Search over share of W replaced by Nb for WSeS (single layer): the mean nearest-neighbour distance should come to 2.448 Å within 0.003 Å. Calculations: PET-MAD-S 1.6, UPET 0.3.1. Runs are limited to 0, 25, 50, 75 and 100 %.

Initial setting 100 % gives 2.507 Å. The first run used a setting at one end of the available range, and its value came out too high. Only settings on one side remain, so the next run uses 50 %. It gives 2.478 Å. Still short of the target. Going further, to 25 %, gives 2.458 Å. The last step moved toward the target but fell short, so 0 % is next. It gives 2.446 Å. This is within the tolerance, so the search ends.